In2Ni3PBr (R3m): density against biaxial strain in the (0001) plane

In2Ni3PBr (R3m): vary biaxial strain in the (0001) plane until the density is 7.442 g/cm³ (tolerance 0.020 g/cm³). Calculated with PBEsol using CP2K 2026.2. Runs are available only at -2, -1, 0, +1 and +2 %.

Run 1, at +1 %: 7.314 g/cm³. Value so far is too low. Since stretching a crystal usually lowers its density, the next setting is -1 %, which gives 7.500 g/cm³. Estimate by straight line: -0.4 %. Next run at 0 %: 7.407 g/cm³. The two neighbouring settings -1 % and 0 % bracket the target of 7.442 g/cm³, yet both results are outside the tolerance, so the search stops here. Nearest result: 7.407 g/cm³, for 0 %. Linear estimate of where the target would be reached: -0.4 %.